## Reaching a target minimum direct gap in ZnSe (wurtzite) by varying the biaxial strain in the (0001) plane

The question addressed by these PBE calculations in PySCF 2.15.1 is at which biaxial strain in the (0001) plane the minimum direct gap of ZnSe (wurtzite) equals 1.17 eV, within a tolerance of 0.01 eV. Only the settings -1, 0, +1 and +2 % were available for the runs.

The first run, at 0 %, gives 1.19 eV.

The first value lies above the target, but with only one point the direction is unclear. A second run at -1 % gives 1.21 eV.

According to a straight line through the previous two runs, the target lies at about +1.0 %. At +1 %, the setting closest to this, the calculation gives 1.17 eV.

This is within the tolerance of the target, so the search ends here.